My aim was to find the strain along [001] under uniaxial stress for which the uniaxial stress of Sr2HfRuO6 (I4/m) comes to -5.408 GPa with an accuracy of 0.500 GPa. I did this with PBEsol in VASP 6.6.1. The settings available to me were -1.5, -0.75, +0.75 and +1.5 %, and no others.

I began with a run at -0.75 %, which gave -2.569 GPa. Because more stretching needs more tensile stress, and my value was too high, I tried -1.5 % next and obtained -5.343 GPa. The result is within the tolerance, which ended the search after two runs.